The task is to find which of 9 crystals of three elements has a minimum direct gap of 0.67 eV, to within 0.10 eV. The minimum direct gap is calculated for one candidate at a time with vdW-DF-C09 in SIESTA. The crystal structures were relaxed beforehand with PBE. Each candidate's mean atomic mass is known in advance, as shown here.

| candidate | mean atomic mass (u) |
|---|---|
| Rb2SnF6 (P-3m1) | 44.8 |
| Mg3CdO4 (C2/m) | 31.2 |
| Ga5As3P2 (I-4m2) | 63.5 |
| V3Bi3N8 (Pm) | 63.7 |
| TiSiC2 (P3m1) | 25.0 |
| NaNbO3 (R-3) | 32.8 |
| Ga3InO6 (Cm) | 42.0 |
| Al2Ga3As5 (R3m) | 63.8 |
| HfTiO4 (Pmn2_1) | 48.4 |

In crystals of three elements, earlier calculations show the minimum direct gap tending to be smaller when the mean atomic mass is higher. Candidates are chosen with this in mind. HfTiO4 was calculated first and gives 2.09 eV. The value exceeds the target. We therefore moved to Ga5As3P2, whose mean atomic mass is higher at 63.5 u, and obtained 0.61 eV. That identifies the crystal sought. The search is complete after two runs.